How the pressure sets the mean nearest-neighbour distance of NaLi2F3 (Immm)

The question here is at which pressure the mean nearest-neighbour distance of NaLi2F3 (Immm) comes to 2.0165 Å, to within 0.0030 Å. Calculations with PBE in CP2K are used to find it. For this question, results are available only for 0, 1.5, 3, 4.5 and 6 GPa.

At 3 GPa, the first calculation yields 2.0300 Å. We know that pressure usually brings the atoms closer together. With the current value too high, this points to 6 GPa as the next setting, and the run there gives 2.0046 Å. Fitting a straight line to the last two points, we expect the target at roughly 4.6 GPa. The closest available choice, 4.5 GPa, yields 2.0168 Å. With this, the target of 2.0165 Å is met within the tolerance, and we stop.